This search covers 12 point defects in crystals that contain oxygen. It seeks a change in volume per atom of 7.10 % (tolerance 0.50 %) and calculates it with PBE in VASP 6.6.1 for one candidate at a time.

Known distance to the site's neighbours of the candidates, from earlier calculations, is listed below.

\begin{tabular}{lrrr}
\hline
candidate & crystal structure & defect & mean distance to neighbours (Å) \\
\hline
Mg6ZnO7 & R-3m & 4.76\% Cl & 2.5897 \\
CaLa2SnO6 & R-3 & Bi-doped, cell of 40 atoms & 2.2337 \\
Ag2PbO2 & C2/c & 25\% Mg & 2.0363 \\
ZnSnO3 & R32 & Cl-doped, cell of 40 atoms & 2.5290 \\
Ba3Zn3P2TeO14 & P321 & Ge-doped, cell of 46 atoms & 1.7754 \\
Li2VAlO4 & P2/m & Ga-doped, cell of 32 atoms & 2.0243 \\
NaLiN2O6 & R-3 & Cd-doped, cell of 40 atoms & 2.3483 \\
Al2SiO5 & Pnma & Cr-doped, cell of 32 atoms & 1.7707 \\
BaSrTi2O6 & R3m & 16.7\% Cl & 2.4271 \\
ScTaPb2O6 & Amm2 & Sb-doped, cell of 30 atoms & 2.0503 \\
SrCuO2 & Cmcm & 25\% P & 2.2105 \\
IrO2 & P4\_2/mnm & N-doped, cell of 24 atoms & 1.9373 \\
\hline
\end{tabular}

Earlier results show a pattern for point defects in crystals that contain oxygen. Those with a larger distance to the site's neighbours mostly also have a larger change in volume per atom, which guides the next pick.

Cl-doped ZnSnO3 is run first and yields 4.78 %.

Below the target. A larger distance to the site's neighbours is tried with Mg6ZnO7 with 4.76% Cl (2.5897 Å), which gives 7.11 %.

With this result the search is complete: this crystal meets 7.10 %.